Here the question is which of 12 crystals of the CsCl type reaches a bulk modulus of 65.78 GPa, within 7.00 GPa. The candidates are calculated with PBE in the unnamed code, one at a time.

Each candidate's mean nearest-neighbour distance has been calculated before, and the values are summarised below.

\begin{tabular}{lr}
\hline
candidate & mean nearest-neighbour distance (Å) \\
\hline
AlRu & 2.6013 \\
AlRh & 2.5992 \\
MnCo & 2.4708 \\
AlCo & 2.4699 \\
MoSb & 2.8773 \\
MgAg & 2.8893 \\
CaAg & 3.2196 \\
TiCo & 2.5855 \\
AlIr & 2.6118 \\
LiHg & 2.8926 \\
SrHg & 3.4737 \\
ScCu & 2.8216 \\
\hline
\end{tabular}

Since earlier results for crystals of the CsCl type show that a larger mean nearest-neighbour distance mostly goes with a lower bulk modulus, we can use the mean nearest-neighbour distance to guide the choice. The first candidate is AlRu, with a bulk modulus of 204.00 GPa. Too high. CaAg, with a larger mean nearest-neighbour distance of 3.2196 Å, comes next. It yields 36.30 GPa. That is too low, so the next candidate should have a smaller mean nearest-neighbour distance: LiHg, at 2.8926 Å. It gives 31.65 GPa. Contrary to the rule of thumb, LiHg takes us further from the target. This shows that the mean nearest-neighbour distance is not the only thing that matters, and we go on. As the value falls short of the target, a crystal with a smaller mean nearest-neighbour distance is chosen next. This is ScCu, at 2.8216 Å, and the result is 88.91 GPa. A straight line through the last two results puts the target at a mean nearest-neighbour distance of about 2.8503 Å. Of the remaining candidates, MoSb comes nearest, with 2.8773 Å, and gives 161.40 GPa. The result for MoSb moved away from the target, against the rule of thumb. So the mean nearest-neighbour distance is not all that counts. The search continues. Since the result exceeds the target, the next choice is MgAg, whose mean nearest-neighbour distance of 2.8893 Å is larger. It yields 63.64 GPa. That is close enough to 65.78 GPa, and the search ends with this crystal.